## The mean nearest-neighbour distance of SiGe6C (P3m1) as a function of thickness of a film with (11-20) faces

For SiGe6C (P3m1), the task is to locate the thickness of a film with (11-20) faces that gives a mean nearest-neighbour distance of 2.2299 Å, with a tolerance of 0.0030 Å. The runs are done with PET-OMAD-S in UPET. Runs exist for 3.8, 5.7, 7.6 and 9.5 Å and for no other settings, so the question has to be answered on this grid.

Our first run is at 3.8 Å. It gives 2.1927 Å. Since the first run, made at the end of the range, gave a value that was too low, every setting that could raise it lies on the same side. We take 7.6 Å next and find 2.2415 Å. The runs at 3.8 Å and 7.6 Å fall on either side of the target, so we try 5.7 Å between them. This yields 2.2307 Å. With this value inside the tolerance, the search is complete after three runs.